Sought: the share of Se replaced by S that gives Se (Pm-3m) a mean nearest-neighbour distance of 2.833 Å, within 0.010 Å. All runs were made with rev-vdW-DF2 in CP2K 2026.2. No settings other than 0, 25, 50, 75 and 100 % were considered in the calculations.

The search is started at 25 %, where 2.782 Å is obtained. The value is too low. Since one run does not show which way to go, a second run is made at 0 %. It gives 2.838 Å. This value lies within the tolerance, so the search was concluded after two runs. An interpolation between the runs gives about 2.2 % for exactly 2.833 Å.